# A crystal with a set effective electron mass among crystals of three elements

Search over 13 crystals of three elements. Target effective electron mass: 0.39 mₑ within 0.01 mₑ. Each candidate is a separate vdW-DF-cx calculation in VASP. Structures come from an earlier relaxation with PBEsol.

Table of minimum direct gaps, one per candidate, from earlier calculations:

| candidate | minimum direct gap (eV) |
|---|---|
| Sc2GaN3 (Immm) | 1.697 |
| GaAlAs2 (R3m) | 0.842 |
| Zn5HgS6 (P3m1) | 0.958 |
| RbGaH4 (I-4m2) | 3.869 |
| GaIn2N3 (Immm) | 0.398 |
| Mg4AsI5 (P-62m) | 1.414 |
| SrLi4N2 (I4_1/amd) | 1.240 |
| K5CuSb2 (R-3m) | 1.131 |
| ZnSiN2 (R3m) | 0.725 |
| Al2GaN3 (Immm) | 2.910 |
| Mg4AsCl5 (P-62m) | 2.635 |
| CdPbTe2 (P3m1) | 1.311 |
| Sc4InN5 (R-3m) | 1.366 |

Guide for this search: among crystals of three elements, those with a larger minimum direct gap mostly have a larger effective electron mass. This comes from earlier results. Candidate 1 is K5CuSb2. The calculated effective electron mass is 0.20 mₑ. Too low. So the next pick has a larger minimum direct gap. Mg4AsCl5, with 2.635 eV, gives 0.31 mₑ. The two latest results on a straight line point to a minimum direct gap near 3.729 eV. Of the remaining crystals, RbGaH4 is closest, with 3.869 eV. It gives 0.39 mₑ. This is the crystal the search was for. The search ends.